**Maximum gap near the Fermi level across point defects in crystals that contain silicon: search for a target value**

The goal is a maximum gap near the Fermi level of 0.56 eV, with a tolerance of 0.10 eV. We go through 10 point defects in crystals that contain silicon one at a time and calculate the maximum gap near the Fermi level with PBE in Quantum ESPRESSO 7.5.

Earlier calculations provide the following values of the distance to the site's neighbours for the candidates.

```
candidate	crystal structure	defect	mean distance to neighbours (Å)
TiSiO4	Cmmm	12.5% F	2.0846
ZrHfSi2O8	I-4m2	Bi-doped, cell of 36 atoms	2.0685
SiGe3O8	P2/m	8.33% Al	1.9061
Si2PbC3	Imm2	Ga-doped, cell of 30 atoms	2.0447
SiO2	P6_322	Ge-doped, cell of 36 atoms	1.7444
RuSi	P2_13	Ge-doped, cell of 32 atoms	2.7558
SiGe	P3m1	As-doped, cell of 54 atoms	2.4932
Mg2SiGeN4	Pc	O-doped, cell of 32 atoms	2.0418
Si7GeSn2	Cm	7.14% B	2.1795
Si6GeC5	P31m	Sn-doped, cell of 36 atoms	2.2011
```

Among point defects in crystals that contain silicon, a larger distance to the site's neighbours mostly goes with a smaller maximum gap near the Fermi level, according to earlier results. The search uses this to choose among the candidates.

We start with Ga-doped Si2PbC3, which gives 0.71 eV. The result lies above the target. We move to a larger distance to the site's neighbours and take Bi-doped ZrHfSi2O8 (2.0685 Å), which yields 2.68 eV. Contrary to the rule of thumb, Bi-doped ZrHfSi2O8 lands further from the target, which shows that the distance to the site's neighbours is not the only factor. We continue. To bring the result down toward the target, we choose a larger distance to the site's neighbours: As-doped SiGe with 2.4932 Å, giving 0.49 eV. With 0.49 eV, As-doped SiGe falls within the tolerance, and the search stops after three runs.